# Matching a target minimum direct gap within a set of crystals that contain silicon

We searched 9 crystals that contain silicon for a minimum direct gap of 3.90 eV (within 0.30 eV). The minimum direct gap of each candidate was computed in turn with G0W0@PBE in VASP 6.6.1. The crystal structures had been relaxed with PBE before these calculations. For guidance we list the known mean atomic mass of each candidate:

| candidate | mean atomic mass (u) |
|---|---|
| Ti2PdPtSiGe (Pmm2) | 83 |
| Mg2SiGeO6 (R3) | 25 |
| SiCO4 (I-4) | 17 |
| TiPtSi (half-Heusler) | 90 |
| Si3GeO8 (Cmmm) | 24 |
| Si3GeO8 (C2/m) | 24 |
| Si3Ge5 (P-43m) | 56 |
| ZrHfSiO6 (P3m1) | 44 |
| SiO2 (Fd-3m) | 20 |

For crystals that contain silicon, earlier results indicate that the minimum direct gap is mostly smaller where the mean atomic mass is higher. We rely on this when choosing candidates.

1. The first candidate is Ti2PdPtSiGe, with a minimum direct gap of 1.07 eV.
2. This is too low, so we turn to a crystal with a lower mean atomic mass: Si3Ge5, whose mean atomic mass is 56 u. It gives 0.97 eV.
3. The result for Si3Ge5 moved away from the target, against the rule of thumb, so the mean atomic mass is not all that matters here. We continue the search. To bring the result up, we pick a crystal with a lower mean atomic mass, namely Mg2SiGeO6 (25 u), and obtain 6.98 eV.
4. A straight line through the last two results puts the target at a mean atomic mass of about 41 u. Of the candidates left, ZrHfSiO6 comes nearest, with 44 u, and it gives 3.74 eV.

This is close enough to 3.90 eV to satisfy the tolerance, and we take this crystal as the result.